For 13 crystals of space group Imm2, the transverse speed of sound is computed one by one with PBEsol using the unnamed code, until a value of 1.894 km/s within 0.090 km/s is found. The mean nearest-neighbour distance of each candidate is known from earlier calculations and is listed in the following table.

| candidate | mean nearest-neighbour distance (Å) |
|---|---|
| GaIn2N3 | 2.02 |
| W4SiGe7 | 2.65 |
| In5Sb3As2 | 2.70 |
| Ca3MgSe4 | 2.77 |
| HfTaVC3 | 2.17 |
| Ag2GeTeS2 | 2.38 |
| GeSn2Pb2 | 2.79 |
| Ti2RuMoN2 | 2.06 |
| TiZn2Ni2SiO8 | 1.83 |
| SiGe | 2.39 |
| Ti3Al3Co2IrRu3 | 2.55 |
| Ga2InSb3 | 2.67 |
| Mg2Zn2CdSe5 | 2.51 |

In earlier results for crystals of space group Imm2, the mean nearest-neighbour distance and the transverse speed of sound mostly change in opposite directions: a larger mean nearest-neighbour distance is accompanied by a lower transverse speed of sound. The choice of candidates follows this trend.

The first crystal calculated is Ti2RuMoN2, with a transverse speed of sound of 4.024 km/s. As the value lies above the target, In5Sb3As2 is selected, having a larger mean nearest-neighbour distance of 2.70 Å. It gives 1.996 km/s. A straight line through the last two results puts the target at a mean nearest-neighbour distance of about 2.73 Å. Of the candidates left, Ca3MgSe4 comes nearest, at 2.77 Å. It gives 1.881 km/s. The crystal looked for is thus identified, its result matching the target of 1.894 km/s.